### A search over the strain along [100] under uniaxial stress for a given volume per atom of TaWMo2N2 (P2_1/m)

Using PBEsol in VASP 6.6.1, we searched for the strain along [100] under uniaxial stress at which the volume per atom of TaWMo2N2 (P2_1/m) equalled 11.837 Å³ within 0.010 Å³. The available settings were -3, -1.5, 0, +1.5 and +3 %, and no calculations were made between or beyond them.

Starting at +3 %, we found 12.101 Å³. Given a value that was too high, and given that stretching a crystal usually gives it more volume, the search moved to +1.5 %. The calculation returned 12.032 Å³. A straight line through the last two runs reached the target at about -2.7 %. The nearest available setting was -3 %, which gave 11.842 Å³. The result was close enough to 11.837 Å³, within the tolerance, and the search stopped here.